A search of films with (010) faces that contain oxygen for a specified band gap

Among 14 films with (010) faces that contain oxygen, one is sought whose band gap equals 3.2 eV within 0.2 eV. The candidates are calculated one after the other with r2SCAN in VASP. Earlier calculations provide the mean nearest-neighbour distance for every candidate, as shown below.

| candidate | crystal structure | film | mean nearest-neighbour distance (Å) |
|---|---|---|---|
| Ta2O5(010) | Cmmm | 13.1 Å | 1.93 |
| ScTaO4(010) | P-1 | 15.3 Å | 1.97 |
| RbO(010) | Immm | 11.9 Å | 2.14 |
| SiGeN2O(010) | Cc | 8.5 Å | 1.68 |
| TaWO4(010) | Cmmm | 14.1 Å | 1.97 |
| AlAgO2(010) | Pna2_1 | 10.3 Å | 1.87 |
| SiGeO4(010) | Cmmm | 6.1 Å | 1.77 |
| LiBO2(010) | P2_1/c | 8.7 Å | 1.48 |
| HfGeN2O(010) | Cc | 12.3 Å | 1.82 |
| Ba2TaBiO6(010) | C2/m | 9.1 Å | 2.14 |
| SiO2(010) | Cc | 4.4 Å | 1.63 |
| HfGeO4(010) | Cmmm | 13.3 Å | 1.92 |
| SrSO3(010) | P2_1/m | 5.3 Å | 1.72 |
| GeSe2O6(010) | P2_1/c | 7.0 Å | 1.73 |

Among films with (010) faces that contain oxygen, the band gap has in earlier results mostly fallen as the mean nearest-neighbour distance rises, and the search is guided accordingly. The first candidate is GeSe2O6(010), whose band gap comes out as 3.8 eV. The result lies above the target. The next choice is therefore SiGeO4(010), whose mean nearest-neighbour distance of 1.77 Å is larger. Its result is 3.2 eV. This crystal is therefore the one sought, and the search ends.